We searched for the strain along [100] under uniaxial stress at which the mean nearest-neighbour distance of HfTi3CN (Amm2) equals 2.0960 Å to within 0.0009 Å. All runs used PBEsol as implemented in Quantum ESPRESSO 7.5. No setting other than -3, -2, -1 and 0 % is accessible to the calculations.

A first calculation at 0 % yielded 2.1070 Å. So far the result is too high. It is known that stretching a crystal usually moves its atoms apart. The search therefore moves to −2 %. There the value is 2.0955 Å. This lies within the tolerance of the target value. No further runs are needed.